Target: a mean nearest-neighbour distance of 2.306 Å for CoSi (P2_13), within 0.001 Å. Setting varied: thickness of a film with (001) faces. Method: PBE in VASP 6.6.1. Keep in mind that the calculations are available at 4.4, 6.6, 8.9 and 11.1 Å and at no other settings.

At 4.4 Å, the result is 2.290 Å.

Starting from an extreme setting, the first result was too low. Settings on that side are exhausted by definition, so we move inward to 6.6 Å. The result there is 2.306 Å. This falls inside the tolerance, so no further runs are needed. In total the search took two runs.